Using VASP with PBEsol, I determine which of 13 crystals that contain iodine has a bulk modulus of 28.2 GPa, to within 2.0 GPa, by calculating one candidate after another.

From earlier calculations I already have the formation energy for every candidate:

| candidate | formation energy (eV/atom) |
|---|---|
| Cs3I2Br (P4/mmm) | -1.7615 |
| Cu4ICl3 (P-43m) | -0.3673 |
| In2IBr (C2/m) | -0.6566 |
| Rb4IF3 (Pm-3m) | -2.1570 |
| CuI (zinc blende) | -0.2867 |
| CsRb3I4 (Pm-3m) | -1.6496 |
| LiI (zinc blende) | -1.3664 |
| RbAg2I3 (Cmcm) | -0.7915 |
| MgScSe2I (P2/m) | -1.1295 |
| Li6I3N (P-3m1) | -0.9668 |
| Cu4I3Br (P-43m) | -0.2939 |
| Cs2SnI6 (Fm-3m) | -1.1289 |
| FeSbI (Pmn2_1) | -0.0929 |

Guide for the search: among crystals that contain iodine, earlier results show that a higher formation energy mostly comes with a higher bulk modulus.

For the first candidate, Rb4IF3, the result is 16.7 GPa. The value is below the target. I move to Cs3I2Br, whose formation energy is higher (-1.7615 eV/atom), and obtain 13.6 GPa. The result for Cs3I2Br moved away from the target, against the rule of thumb. The formation energy is clearly not all that counts. I continue the search. With the result below the target, I go to a higher formation energy and calculate LiI (-1.3664 eV/atom). It gives 16.1 GPa. The last value is too low. I continue with Li6I3N, whose formation energy of -0.9668 eV/atom is higher, and get 29.5 GPa. The result is close enough to 28.2 GPa, so this crystal is my answer.